The aim is to find the biaxial strain in the (110) plane at which Sr2SnO4 (I4/mmm) has a density of 5.686 g/cm³, to within 0.010 g/cm³. Each trial setting is calculated with PBEsol using VASP. Runs are available at -1.6, -0.8, 0, +0.8 and +1.6 % and at no other settings.

We begin at 0 % and obtain 5.734 g/cm³. The value obtained so far is too high. Since stretching a crystal usually lowers its density, the next run uses +1.6 %, which gives 5.627 g/cm³. From the last two results, a linear estimate places the target at roughly +0.72 %. The run at +0.8 %, the nearest available setting, yields 5.680 g/cm³. That is within the tolerance, and the search stops here, after three runs in total.

The following table gathers the runs described above, kept in the order in which they were done.

| strain (%) | density (g/cm³) |
|---|---|
| 0 | 5.734 |
| 1.6 | 5.627 |
| 0.8 | 5.680 |